For ZrHfO4 (Pc), the aim is a lattice parameter a of 5.128 Å, within 0.008 Å, and the pressure needed for it is sought through calculations with PET-OMat-S in UPET. Runs could be performed at 0, 2.5, 5, 7.5 and 10 GPa and at no other settings.

At 0 GPa, the first run yields 5.174 Å.

The value so far was too high. Since pressure usually shortens the lattice parameters, the next run moved to 2.5 GPa, which gave 5.146 Å.

A straight line through the last two runs reaches the target at about 4.1 GPa. The nearest available setting is 5 GPa, which gives 5.104 Å.

In the end, none of the available settings is suitable. The target of 5.128 Å sits between the results of 2.5 GPa and 5 GPa, neither of which is close enough. The best available is 2.5 GPa, at 5.146 Å, while linear interpolation points to about 3.6 GPa.